To find the volume per atom giving HgTe (zinc blende) a pressure of −0.6 GPa (tolerance 0.1 GPa), a series of r2SCAN+rVV10 calculations was carried out in VASP. Calculations are available only at 33.495, 34.088, 34.793 and 35.478 Å³.

At 33.495 Å³, the first calculation gives 2.1 GPa. At this stage the result is too high. It is known that a smaller volume means a higher pressure, so the search moved to 34.793 Å³, which gave 0.3 GPa. A linear estimate from the last two runs puts the target at roughly 35.44 Å³. The closest setting available is 35.478 Å³, and it gives −0.6 GPa. As this is within the tolerance around the target, the search ends.

The runs discussed, in the order in which they were done:

<table>
<tr><th>volume per atom (Å³)</th><th>pressure (GPa)</th></tr>
<tr><td>33.495</td><td>2.1</td></tr>
<tr><td>34.793</td><td>0.3</td></tr>
<tr><td>35.478</td><td>−0.6</td></tr>
</table>